This search looks for the pressure that brings the Fermi velocity of Nb (bcc) to 5.791 ×10⁵ m/s within 0.010 ×10⁵ m/s. All runs use PBEsol in VASP 6.6.1. For now, the runs are limited to the settings 0, 2, 4, 6 and 8 GPa.

The first run, at 8 GPa, gives 5.840 ×10⁵ m/s.

Starting from an end setting gave a result that is too high. The search therefore proceeds in the one direction left open, to 6 GPa, where the result is 5.793 ×10⁵ m/s. That is close enough to 5.791 ×10⁵ m/s, and the search stops after two runs.